Calculations with PBEsol in VASP were used to find at which pressure the birefringence of AlH3 (R-3c) came to -0.014, within 0.006. Runs were possible only at 0, 5, 10, 15 and 20 GPa.

The starting point was 15 GPa, where the value came out as -0.043. The value fell short of the target, and one run alone gave no direction. A run at 20 GPa followed and gave -0.067.

A straight line through the last two runs reached the target at about 9.0 GPa. The nearest available setting was 10 GPa, which gave -0.015. This met the target within the tolerance. In all, three runs were made.

The table below lists all runs described above, in the order in which they were made.

```
pressure (GPa)  birefringence, extraordinary less ordinary index
15                                                        -0.043
20                                                        -0.067
10                                                        -0.015
```